The task here is to find, among 14 sheets that contain tin, a crystal whose minimum direct gap is 4.05 eV within 0.07 eV. Each candidate is calculated in turn with rVV10 in the unnamed code.

The table below lists the mean nearest-neighbour distance of each candidate, as known from earlier calculations.

```
candidate	form	mean nearest-neighbour distance (Å)
SnPb5O6	single layer	2.301
Ge3SnI8	3 layers	3.082
Sn2AsPCl2	single layer	2.444
SnTe	single layer	2.965
Nb2Sn3S10	2 layers	2.497
SnBiSbS4	2 layers	2.816
GeSnS2	2 layers	2.528
PtSn2Se3S3	single layer	2.567
Pt2Sn3S10	2 layers	2.511
SnSe	3 layers	2.790
MgGeSn2O4	2 layers	2.063
Sn2O3	single layer	2.112
ZrSnS4	single layer	2.589
GeSnF4	single layer	2.008
```

Among sheets that contain tin, a larger mean nearest-neighbour distance mostly goes with a smaller minimum direct gap, as earlier results show. This tells us which candidates to try first. We begin with Ge3SnI8, whose minimum direct gap comes out at 1.86 eV. Since the value is too low, we choose SnPb5O6, which has a smaller mean nearest-neighbour distance of 2.301 Å. The calculation yields 2.23 eV. This is too low, so the next candidate should have a smaller mean nearest-neighbour distance. We take MgGeSn2O4, with a mean nearest-neighbour distance of 2.063 Å, and obtain 1.72 eV. Here the rule of thumb fails, since MgGeSn2O4 lies further from the target than before. Other factors besides the mean nearest-neighbour distance play a part, and the search continues. We are below the target, so a crystal with a smaller mean nearest-neighbour distance comes next. For GeSnF4, with 2.008 Å, the value is 4.09 eV. This is close enough to the target of 4.05 eV, so this is the crystal we set out to find.